Which of the 9 crystals of space group P-43m reaches a minimum optical phonon frequency of 48.39 cm⁻¹, within 4.00 cm⁻¹? The candidates are calculated in turn with PBEsol, using VASP 6.6.1.

The table below lists the candidates together with their mean atomic mass, which is already known.

```
candidate  mean atomic mass (u)
InB3Sb4                      79
Be4SeS3                      26
Na3CaYS4                     36
Rb4ZrSe4                     83
Na3LiBr4                     49
Ga4BiP3                      73
Al3InSb4                     85
Si3P4                        30
Cd4TeS3                      84
```

Since earlier results for crystals of space group P-43m show that a higher mean atomic mass mostly comes with a lower minimum optical phonon frequency, the candidates are chosen with this in mind. The search opens with Be4SeS3. Its minimum optical phonon frequency is 176.51 cm⁻¹. The value is above the target, which points to a higher mean atomic mass. Accordingly, Cd4TeS3 (mean atomic mass 84 u) is calculated and gives 46.19 cm⁻¹. Since this is within the tolerance, this crystal is the one that was looked for.